For 12 crystals with the antifluorite structure, the density is calculated successively with PBE in VASP 6.6.1 until one is found with a value of 12.05 g/cm³, within 0.50 g/cm³.

The candidates and their known values of the mean atomic mass are presented in the following table.

```
candidate  mean atomic mass (u)
Rh2O                      73.94
W2Se                     148.88
Cd2C                      78.94
Ta2H                     120.97
Ba2C                      95.56
Sc2Ru                     63.66
Na2S                      26.01
Al2Cl                     29.80
V2Si                      43.32
Fe2Ir                    101.30
Mg2C                      20.21
Pt2F                     136.39
```

For crystals with the antifluorite structure, the mean atomic mass and the density have been found to rise together in most cases, which informs the selection of the next candidate.

For W2Se, the first candidate, the density is found to be 14.06 g/cm³.

The value lies above the target. The next candidate is therefore Pt2F, with a lower mean atomic mass of 136.39 u, and its calculation yields 14.64 g/cm³.

Against the expectation from the rule of thumb, Pt2F gives a value further from the target. The mean atomic mass is therefore not the sole factor, and the search proceeds. Since the value exceeds the target, the search turns to a crystal with a lower mean atomic mass, namely Ta2H (120.97 u). The result is 14.35 g/cm³.

Since the value exceeds the target, the search turns to a crystal with a lower mean atomic mass, namely Fe2Ir (101.30 u). The result is 11.79 g/cm³.

Accordingly, this is the crystal sought, and no further candidates need to be examined.